Share of Al replaced by Ti as a handle on the density of AlRu (CsCl type)

The goal is a density of 8.32 g/cm³, within 0.03 g/cm³, for AlRu (CsCl type). The setting to adjust is the share of Al replaced by Ti, and each run uses PBEsol in VASP. Keep in mind that calculations are possible at 0, 33.3, 66.7 and 100 % only.

The search begins at 0 %, which gives 8.07 g/cm³.

Since the starting setting was an extreme one and its result came out too low, the search can only move in one direction. Trying 33.3 % gives 8.31 g/cm³. This result lies within the tolerance, and the search ends here.